One candidate at a time, SevenNet-l3i5 calculations in SevenNet give the volume per atom of 9 crystals of space group Fm-3m that contain molybdenum, until one reaches 15.51 Å³ within 0.20 Å³.

The candidates, with their known mean atomic mass:

| candidate | mean atomic mass (u) |
|---|---|
| TaMo3 | 117.2 |
| Ba2CaMoO6 | 50.7 |
| Ca2TiMoO6 | 32.0 |
| AlMo3 | 78.7 |
| TiMoPb2O6 | 65.4 |
| Nb3Mo | 93.7 |
| Sr2TiMoO6 | 41.5 |
| Rb2HgMoF6 | 58.1 |
| Ba2TiMoO6 | 51.4 |

Among crystals of space group Fm-3m that contain molybdenum, a higher mean atomic mass has mostly gone with a larger volume per atom in earlier results. The search uses this as a guide.

1. We start with Ba2TiMoO6, which gives 13.64 Å³.
2. Too low, so we move to a higher mean atomic mass: TiMoPb2O6, with 65.4 u, gives 13.04 Å³.
3. The rule of thumb fails for TiMoPb2O6, whose result moved away from the target. So the mean atomic mass alone does not determine the outcome. The search continues. Since the value falls short of the target, AlMo3 follows, with a higher mean atomic mass (78.7 u) and a result of 15.50 Å³.

This crystal satisfies the target within tolerance and is the one sought.